This problem asks for the biaxial strain in the (001) plane that brings the mean nearest-neighbour distance of Ni7PdSi8 (Cm) to 2.289 Å, within 0.001 Å. Each run is a MACE-MPA-0 calculation in MACE. A run may be performed at each of the settings -3, -2, -1 and 0 %, but at no other setting.

Starting at 0 %, the calculation gives 2.298 Å. The current value is too high. It is known that stretching a crystal usually moves its atoms apart, so the search continues with -1 %, which yields 2.293 Å. Drawing a straight line through the last two points puts the target near -1.8 %. The next run is therefore made at -2 %, the nearest available setting, and gives 2.288 Å. This is within the tolerance, and the search ends here.